**Searching crystals that contain lithium for a chosen Young's modulus**

This search goes through 14 crystals that contain lithium, calculating one Young's modulus at a time with SevenNet-l3i5 in SevenNet, until one comes within 5 GPa of 116 GPa.

The table below collects the mean nearest-neighbour distance of the candidates, taken from earlier calculations.

| candidate | structure | mean nearest-neighbour distance (Å) |
|---|---|---|
| Li3La2YO6 | C2/m | 1.957 |
| CaLiAlCu | F-43m | 2.865 |
| LiBiO3 | R32 | 2.050 |
| Li2BiSbO6 | R3 | 2.057 |
| Li2ZnCdF6 | R3 | 2.011 |
| LiPd2Ge | Heusler | 2.637 |
| LiPbBr3 | cubic perovskite | 3.215 |
| Li2TaNbS6 | R-3 | 2.463 |
| Li4In2SnPb | R-3m | 2.953 |
| LiMn4CuS8 | F-43m | 2.302 |
| Sr2Li2AlSn | P6_3mc | 3.115 |
| Li2Al3CuO6 | C2/m | 1.915 |
| Li2NbSbO6 | R-3 | 2.006 |
| LiBeCuIr | F-43m | 2.427 |

In earlier results for crystals that contain lithium, the mean nearest-neighbour distance and the Young's modulus mostly move in opposite directions, so a larger mean nearest-neighbour distance points to a lower Young's modulus. This guides the choice.

The search starts with Li3La2YO6, which gives 66 GPa.

The value falls short of the target, so we go to a smaller mean nearest-neighbour distance. For Li2Al3CuO6 (mean nearest-neighbour distance 1.915 Å), the result is 119 GPa.

This crystal is the one we were looking for, so the search ends after two runs.